Calculations with PBEsol in Quantum ESPRESSO 7.5 are used, one candidate at a time, to find which of 10 crystals of space group P-3m1 reaches a Young's modulus of 239.04 GPa, allowing 10.00 GPa. Values of the volume per atom from earlier calculations are available for all candidates and are shown below.

| candidate | volume per atom (Å³) |
|---|---|
| SrAl2C2 | 13.9 |
| Mg3P2 | 19.2 |
| ScInCu2O4 | 13.0 |
| CaAl2C2 | 12.8 |
| CdPb2S3 | 23.5 |
| Sc2Al3InN6 | 10.0 |
| Y3Ag2Ir | 21.5 |
| MgAl2C2 | 11.4 |
| BaPb2As2 | 31.7 |
| CaBe2N2 | 9.0 |

For crystals of space group P-3m1, earlier calculations indicate that where the volume per atom is larger, the Young's modulus is mostly lower. This trend steers the search. First to be calculated is BaPb2As2, which comes out at 21.19 GPa. The value is too low, which points to a smaller volume per atom. The next choice, Mg3P2 at 19.2 Å³, yields 78.05 GPa. That is too low, so a crystal with a smaller volume per atom is chosen next: Sc2Al3InN6, whose volume per atom is 10.0 Å³. It gives 372.68 GPa. A linear estimate through the previous two points places the target at a volume per atom near 14.2 Å³. Of the untried candidates, SrAl2C2 with 13.9 Å³ lies closest and comes out at 245.05 GPa. The value is close enough to the target of 239.04 GPa, so the search ends with this crystal.